This section seeks the share of Ti replaced by Sn at which TiO2 (rutile) attains a volume per atom of 12.1 Å³, to within 0.1 Å³, using PET-MAD-S 1.6 as implemented in UPET 0.3.1. Calculations are available only at 0, 25, 50, 75 and 100 %, so the answer can be given only in terms of these settings.

The first run, at 0 %, gives 10.4 Å³.

With the first run at one end of the range producing a value that was too low, only settings lying on one side were left to examine. Of these, 50 % came next, and the result was 11.3 Å³.

A linear estimate based on the last two runs puts the target near 94 %. Since the closest setting available is 100 %, the run is made there, with a result of 12.1 Å³.

No further calculation is required, as this result already lies within the tolerance.